## Screening of crystals of space group P2_1 that contain oxygen for a set minimum direct gap

This search looks among 14 crystals of space group P2_1 that contain oxygen for a minimum direct gap of 5.038 eV, within 0.100 eV, calculating one candidate at a time with PBEsol in VASP.

Known values of mean atomic mass for all candidates are as follows.

| candidate | mean atomic mass (u) |
|---|---|
| SiGeP2O | 35.73 |
| TiNbNO3 | 33.80 |
| CaLiSiHO4 | 17.51 |
| AlGaO3 | 28.94 |
| SiO2 | 20.03 |
| CaLiSnHO4 | 28.84 |
| Cd3Se3O10 | 45.88 |
| Na2PHO4 | 17.74 |
| NbInS2O2 | 50.64 |
| Cd3Te3O10 | 55.00 |
| YTaO4 | 55.64 |
| GeCN2O | 25.73 |
| CaLiGeHO4 | 23.08 |
| ScNbO4 | 33.64 |

The choice is guided by earlier results for crystals of space group P2_1 that contain oxygen: those with a higher mean atomic mass mostly have a smaller minimum direct gap.

The search begins with TiNbNO3, which gives 2.189 eV. CaLiSiHO4 follows, as its mean atomic mass of 17.51 u is lower and the last result was too low. The result is 5.209 eV. Using a straight line through the last two results, the target mean atomic mass is about 18.43 u. Among the remaining candidates Na2PHO4 is closest, at 17.74 u, and yields 4.979 eV. The search is complete, since this crystal's result is within the tolerance.